This section searches 10 films that contain gallium for an ionisation energy of 5.72 eV within 0.06 eV, calculating one candidate at a time with PBE in GPAW.

Values of the band gap are available for every candidate from prior calculations. They are given in the table.

<table>
<tr><th>candidate</th><th>crystal structure</th><th>film</th><th>band gap (eV)</th></tr>
<tr><td>GaInSbAs(100)</td><td>Pmm2</td><td>15.3 Å</td><td>0.30</td></tr>
<tr><td>GaInS3(10-10)</td><td>R32</td><td>5.6 Å</td><td>1.92</td></tr>
<tr><td>Al2GaP3(11-20)</td><td>P3m1</td><td>5.8 Å</td><td>0.53</td></tr>
<tr><td>LiGaTe2(11-20)</td><td>R3m</td><td>15.4 Å</td><td>0.43</td></tr>
<tr><td>LiGaSe2(11-20)</td><td>R3m</td><td>8.1 Å</td><td>1.35</td></tr>
<tr><td>Ga5Sb2As3(100)</td><td>C2</td><td>18.8 Å</td><td>0.69</td></tr>
<tr><td>Al2GaAs3(010)</td><td>Imm2</td><td>18.3 Å</td><td>0.99</td></tr>
<tr><td>CaGaGeH(11-20)</td><td>P3m1</td><td>8.3 Å</td><td>0.65</td></tr>
<tr><td>AlGa2Sb2As(11-20)</td><td>P3m1</td><td>8.6 Å</td><td>0.85</td></tr>
<tr><td>GaCuSeS(11-20)</td><td>P3m1</td><td>7.9 Å</td><td>0.49</td></tr>
</table>

In earlier results for films that contain gallium, the band gap and the ionisation energy mostly rise together, a larger band gap corresponding to a higher ionisation energy. This trend directs the search.

1. The first calculation, for GaInSbAs(100), yields an ionisation energy of 4.55 eV.
2. This is too low, so a crystal with a larger band gap is taken next: LiGaSe2(11-20), with a band gap of 1.35 eV. It gives 5.75 eV.

The crystal sought has thereby been found, after two runs in total.